Using r2SCAN in the unnamed plane-wave code, we calculated the minimum direct gap for one candidate at a time in order to find which of 15 crystals of three elements reaches 0.86 eV within 0.20 eV.

Prior calculations have established the mean nearest-neighbour distance of all the candidates, and we summarise them as follows.

```
candidate           mean nearest-neighbour distance (Å)
NaLiSe2 (P3m1)                                    2.658
Y2CdS4 (spinel)                                   2.617
Si5GeN8 (Pm)                                      1.737
Sr4Hf3O10 (I4/mmm)                                2.196
CaZrF6 (Fm-3m)                                    2.044
ScInO3 (R32)                                      2.097
HfTi3O8 (P-4m2)                                   1.929
SrBi2O6 (P-31m)                                   2.163
ScB3N4 (P-43m)                                    1.693
ScInN2 (P4/nmm)                                   2.242
Ba3Zr2O7 (I4/mmm)                                 2.263
GaInO3 (P6_3/mmc)                                 1.988
MoTeS (R3m)                                       2.526
Sc4AlN5 (C2/m)                                    2.176
NaNbO3 (R3m)                                      2.011
```

Earlier data for crystals of three elements suggest that the mean nearest-neighbour distance and the minimum direct gap vary in opposite directions: where the mean nearest-neighbour distance is larger, the minimum direct gap is mostly smaller. The choice of candidates followed this pattern.

The search started with Sr4Hf3O10, yielding 4.46 eV. With the result above the target, the search moved to NaLiSe2, whose mean nearest-neighbour distance is larger at 2.658 Å, and obtained 0.72 eV. As the value lies within the tolerance, this is the crystal sought, found after two runs.